To find the biaxial strain in the (001) plane at which LaRhGe3 (I4mm) has a volume per atom of 20.367 Å³ (within 0.030 Å³), I ran a series of PBE calculations in CP2K 2026.2. Runs are possible at -1, 0, +1 and +2 % and at no other settings.

At +2 %, the calculation gives 21.058 Å³.

Because stretching a crystal usually gives it more volume, and the current value is too high, the appropriate next step is 0 %. The run there gives 20.601 Å³.

Linearly, the target would be reached at about -1.0 %. The nearest setting available is -1 %, and it yields 20.370 Å³.

At -1 %, the result of 20.370 Å³ meets the target of 20.367 Å³. This took three runs.